Using WC in SIESTA, I calculate the degree of spin polarisation near the Fermi level of 13 crystals with the Heusler structure one by one until one comes to 100.78 %, within 3.00 %. The crystal structures come from an earlier relaxation with PBEsol. The following table gives the known mean atomic mass of every candidate.

| candidate | mean atomic mass (u) |
|---|---|
| MnRh2Sn | 94.87 |
| TiMnRh2 | 77.16 |
| MnAg2Sn | 97.35 |
| MnPd2Sb | 97.38 |
| LuMnRh2 | 108.93 |
| MnRh2Ge | 83.35 |
| Co2ReSi | 83.04 |
| MnCu2Sb | 75.95 |
| MnPt2Sb | 141.71 |
| MnCo2Si | 50.22 |
| FeRu2Sn | 94.17 |
| CrAlCo2 | 49.21 |
| MnInNi2 | 71.79 |

Earlier results for crystals with the Heusler structure show that those with a higher mean atomic mass mostly have a lower degree of spin polarisation near the Fermi level. I use this to choose the next candidate.

My first calculation is for MnPt2Sb, which gives 12.93 %.

The result is below the target. I therefore choose MnInNi2, with a lower mean atomic mass of 71.79 u, and get 34.14 %.

This is too low, so I take a crystal with a lower mean atomic mass next: CrAlCo2, whose mean atomic mass is 49.21 u. It gives 99.24 %.

So this crystal is the one I wanted, and I stop here.